Which of 12 films with (001) faces that contain oxygen has an electron affinity of 3.89 eV, within 0.10 eV? We calculate the electron affinity for one candidate at a time, with HSE06@PBE in GPAW. The crystal structures were relaxed beforehand with r2SCAN.

The table lists the band gap of each candidate as obtained in earlier calculations.

| candidate | crystal structure | film | band gap (eV) |
|---|---|---|---|
| Y2HfO5(001) | Cmcm | 5.4 Å | 3.93 |
| TaInO4(001) | P2/c | 10.4 Å | 4.50 |
| In2O3(001) | C2/m | 19.8 Å | 2.30 |
| ZrHfO4(001) | P-42_1m | 12.9 Å | 5.52 |
| SrWO4(001) | I4_1/a | 8.9 Å | 6.24 |
| AgReO4(001) | I4_1/a | 11.3 Å | 3.72 |
| Ag4WO4(001) | I4/mmm | 7.3 Å | 0.71 |
| SiGeO4(001) | P2_1/c | 9.4 Å | 4.57 |
| SrZrO3(001) | Pnma | 5.8 Å | 4.86 |
| TaAlO4(001) | P2/c | 7.3 Å | 4.86 |
| Al4GeO8(001) | C2/m | 22.8 Å | 3.99 |
| BeO(001) | P4_2/mnm | 5.4 Å | 7.01 |

The choice is guided by earlier results for films with (001) faces that contain oxygen: there, a larger band gap mostly means a smaller electron affinity.

The first calculation, for Ag4WO4(001), gives 4.72 eV. The result is above the target, so the next candidate has a larger band gap. In2O3(001), at 2.30 eV, gives 5.48 eV. The result for In2O3(001) runs against the rule of thumb, showing that band gap is not the only factor. We continue. Since the value is too high, we pick Al4GeO8(001), whose band gap is larger at 3.99 eV. The result is 3.90 eV. This crystal is therefore the one looked for. Search complete after three runs.